A chosen band gap sought among crystals that contain gallium

Which of 10 crystals that contain gallium has a band gap of 1.2 eV within 0.1 eV? Band gap is calculated one candidate at a time with r2SCAN+D4 in VASP. Below are the volumes per atom of all candidates, as calculated earlier.

```
candidate   structure  volume per atom (Å³)
GaSe             C2/m                  25.5
GaSb         wurtzite                  28.5
AlGa2P3          P3m1                  20.1
GaP              R-3m                  20.1
GaAgO2           R-3m                  11.9
Ga2SeS            R3m                  23.1
GaTe        rock salt                  24.7
Zn2GaIn3O8       R-3m                  12.1
Ga2SeS         P6_3mc                  23.1
Ca3Ga           Fm-3m                  30.0
```

Among crystals that contain gallium, those with a larger volume per atom have mostly had a smaller band gap in earlier results, which guides the search.

For GaSb, the first candidate, band gap is 0.4 eV.

Since the target is undershot, the next candidate is Ga2SeS (P6_3mc), whose volume per atom is smaller at 23.1 Å³, and it returns 1.7 eV.

Linear estimate for volume per atom: about 25.2 Å³. Next GaSe, the nearest remaining at 25.5 Å³: 1.1 eV.

Close enough to 1.2 eV, so this is the crystal sought.